**Searching among crystals that contain arsenic for a chosen isotopically pure lattice thermal conductivity at 300 K**

The aim is to find which of 15 crystals that contain arsenic has an isotopically pure lattice thermal conductivity at 300 K of 30.3 W/(m K), within 1.0 W/(m K). The isotopically pure lattice thermal conductivity at 300 K is calculated with PBEsol in the unnamed plane-wave code, one candidate at a time. The Debye temperature of each candidate is already known from earlier calculations and is listed in the table below.

| candidate | structure | elastic Debye temperature (K) |
|---|---|---|
| CuGeAsS | R3m | 326.09 |
| AlIn2SbAs2 | Cm | 249.81 |
| Ga5Sb4As | R3m | 263.65 |
| GaAlAs2 | P3m1 | 348.61 |
| AlGa3Sb2As2 | Cmm2 | 293.06 |
| AlGa2Sb2As | Imm2 | 286.61 |
| Ga2In5As7 | R3m | 253.71 |
| GaIn2As2P | I-4m2 | 280.89 |
| Ga7Sb6As | R3m | 261.64 |
| Al4Sb3As | Amm2 | 300.15 |
| Cu2AgAsSe4 | I-42m | 220.49 |
| AlIn5Sb3As3 | P3m1 | 220.69 |
| GaAlAs2 | P-4m2 | 353.06 |
| AlGa2AsP2 | Imm2 | 412.74 |
| B7Sb2As2P3 | R3m | 680.66 |

Previous work on crystals that contain arsenic indicates that a higher Debye temperature usually accompanies a higher isotopically pure lattice thermal conductivity at 300 K. This relation helps decide which candidate to try next.

The first candidate is GaAlAs2 (P-4m2), and its isotopically pure lattice thermal conductivity at 300 K comes out as 37.3 W/(m K).

The result lies above the target, so the next choice is CuGeAsS, with a lower Debye temperature of 326.09 K. This gives 18.1 W/(m K).

Since the last result is too low, GaAlAs2 (P3m1) is chosen next for its higher Debye temperature of 348.61 K. The calculation gives 31.0 W/(m K).

This crystal is therefore the one that was looked for, and the search ends here.